The question here is which biaxial strain in the (0001) plane gives LiAlO2 (R-3m) a volume per atom of 8.400 Å³, within 0.030 Å³. I calculated it with PBEsol in VASP. I have -2.4, -1.2, 0, +1.2 and +2.4 % to choose from when setting up runs, and nothing in between.

Starting at 0 %, I get 8.046 Å³. The result so far is too low. Since stretching a crystal usually gives it more volume, I moved to +2.4 %, which gives 8.386 Å³. That is within the tolerance, so the search ends here.